# On the thickness of a film with (110) faces at which LiBi (P4/mmm) attains a set work function

The thickness of a film with (110) faces is to be found at which LiBi (P4/mmm) has a work function of 4.06 eV, within 0.02 eV. Calculations are done with r2SCAN+SOC in VASP 6.6.1. Structures were relaxed beforehand with PBEsol, not with the method used here. Runs can be performed at the following settings only: 7.1, 11.8, 16.5 and 21.3 Å.

The first run is made at 11.8 Å. Result: 3.85 eV. Too low. Since one run does not show which way to go, 21.3 Å is tried next and gives 3.69 eV.

Since the last step led away from the target, the search turns back. At 7.1 Å, the result is 4.06 eV. With this, the target of 4.06 eV is matched within the tolerance. The search ends here.